Identifying, among crystals of space group Imma that contain sulfur, a crystal with a given volume per atom

To find which of 14 crystals of space group Imma that contain sulfur reaches a volume per atom of 23.8 Å³ to within 0.3 Å³, candidates were calculated in turn using PET-OMat-S as implemented in UPET 0.3.1.

Each candidate's mean atomic mass, which is known in advance, appears in the following table.

```
candidate  mean atomic mass (u)
PdWS4                     69.75
AlGaS3                    38.58
Sn2SeS                    87.11
GeSeS                     61.22
CrCuSnS4                  51.78
TiSnS4                    49.14
ZnCrAlS4                  38.94
SnSeS                     76.58
PdReS4                    70.14
PdMoS4                    55.10
CrAlCdS4                  45.66
ZrSeS                     67.42
CaTi2S4                   37.72
Mg4TeSeS2                 45.99
```

Earlier results for crystals of space group Imma that contain sulfur show that those with a higher mean atomic mass mostly have a larger volume per atom, and this trend guided the choice.

A calculation for AlGaS3, the first candidate, yields 18.5 Å³. This is too low, so a crystal with a higher mean atomic mass is taken next: PdReS4, with a mean atomic mass of 70.14 u. It gives 19.9 Å³. The value being too low, the search turns to Sn2SeS, which has a higher mean atomic mass (87.11 u). Its calculated value is 26.4 Å³. A linear estimate from the two latest results places the target near a mean atomic mass of 80.32 u. The nearest remaining crystal is SnSeS (76.58 u), which yields 26.0 Å³. The search ended without a match. Taken together, the results and the rule that guided the search place the sought crystal at a mean atomic mass between 70.14 u and 76.58 u, yet none of the remaining candidates falls within that interval. The closest value obtained was that of SnSeS, at 26.0 Å³.